We searched 10 crystals of the Cu3Au type for one with a maximum atomic spin moment of 1.326 μB, within 0.090 μB. Each candidate was calculated in turn with PBEsol in FLEUR MaX-R8.1. Before these calculations, the structures were relaxed with PBE.

The table below lists the density of states near the Fermi level of each candidate from earlier calculations.

```
candidate  DOS within 0.2 eV of the Fermi level (states/eV per atom)
Mn3Ni                                                            1.4
FeIr3                                                            1.3
Fe3Pd                                                            1.1
MnZn3                                                            0.6
NiPt3                                                            1.7
Fe3Ni                                                            1.3
AlCo3                                                            1.6
Ni3Pd                                                            1.7
Fe3Pt                                                            1.1
FePt3                                                            1.1
```

Among crystals of the Cu3Au type, a higher density of states near the Fermi level mostly goes with a smaller maximum atomic spin moment, according to earlier results. This trend guided the search.

The first candidate is Fe3Pd. Its maximum atomic spin moment is 2.763 μB. The value is too high. The next candidate, AlCo3, has a higher density of states near the Fermi level of 1.6 states/eV per atom and gives 1.345 μB. The target is met by AlCo3, at 1.345 μB.